Which of 11 crystals that contain tungsten has a density of 13.60 g/cm³, to within 0.30 g/cm³? We calculate the density for one candidate at a time, using MACE-MPA-0 in MACE.

We begin with the mean atomic mass, already known for each candidate and collected in the table.

\begin{tabular}{lrr}
\hline
candidate & structure & mean atomic mass (u) \\
\hline
Ti2NiCu3W2 & I4mm & 89.1 \\
W2MoSi4Ge2 & Cm & 80.1 \\
WMoO6 & P4/mmm & 47.0 \\
Ti3WO8 & Cmmm & 38.0 \\
TaNb2WC4 & Pmm2 & 74.8 \\
ZrW5N6 & C2/m & 91.2 \\
W2Si3Ge & P4mm & 87.4 \\
WAsO4 & I4\_1/a & 53.8 \\
HfWS4 & I-4 & 81.8 \\
W6Mo & R-3 & 171.3 \\
W3TeO12 & Pmmm & 54.4 \\
\hline
\end{tabular}

Among crystals that contain tungsten, earlier results show that a higher mean atomic mass mostly goes with a higher density. This trend helps us decide which candidate to try next.

The search opens with W6Mo, whose density is 17.82 g/cm³. This is too high, so we turn to a crystal with a lower mean atomic mass: Ti2NiCu3W2, whose mean atomic mass is 89.1 u. It gives 10.60 g/cm³. That falls short, so we pick a candidate with a higher mean atomic mass, namely ZrW5N6 (91.2 u), which yields 13.78 g/cm³. We have therefore found the crystal we were looking for, after three runs in total.